The aim is to locate the pressure for which Mg3ZnO4 (R-3m) has a lattice parameter c of 29.02 Å, accurate to 0.03 Å, and LAMMPS 22 Jul 2025 calculations at the rigid-ion Morse level serve this purpose. Because runs can be performed only at 0, 3, 6 and 9 GPa, the discussion that follows is confined to these settings.

At 6 GPa, the initial calculation yields 28.95 Å.

The result so far was too low, and since pressure usually shortens the lattice parameters, the next run used 0 GPa, which gave 29.26 Å.

With the target enclosed by the values at 0 GPa and 6 GPa, a run at the intermediate setting 3 GPa follows, giving 29.10 Å.

The target of 29.02 Å falls between the results for 3 GPa and 6 GPa, two neighbouring settings, and since neither is within the tolerance, the search concluded without a match. The closest result is that of 6 GPa, at 28.95 Å, while a straight line between the two points meets the target at about 4.6 GPa.